Finding the thickness of a hydrogen-capped film with (11-20) faces that gives Si3Ge (P3m1) a chosen minimum direct gap

The aim is to find the thickness of a hydrogen-capped film with (11-20) faces at which the minimum direct gap of Si3Ge (P3m1) reaches 1.601 eV, within 0.070 eV. Calculations with LDA in GPAW answer this. The search is restricted to 3.8, 5.8, 7.7 and 9.6 Å, since runs are possible at these settings alone.

Starting at 3.8 Å, the calculation returns 3.008 eV. The first run was made at an extreme setting. Its result was too high. This left only the settings on one side as candidates. The next choice was 5.8 Å, which gave 2.326 eV. The target has not yet been reached in this direction. Continuing to 9.6 Å gives 1.592 eV. With this result, the target of 1.601 eV is met within the tolerance. The search is complete.